Finding the biaxial strain in the (110) plane that gives ZrNbSi2O8 (I-4m2) a target in-plane stress

The target is an in-plane stress of -9.7 GPa for ZrNbSi2O8 (I-4m2), with a tolerance of 0.9 GPa. We vary the biaxial strain in the (110) plane and compute each setting with PBEsol in VASP. The setup permits runs at -3, -1.5, +1.5 and +3 %. No intermediate or further settings enter the calculation.

Starting at -1.5 %, we find -4.7 GPa. The current value is too high. Since more stretching needs more tensile stress, the search moves to -3 %, which gives -9.6 GPa. That meets the tolerance, so no further run is needed.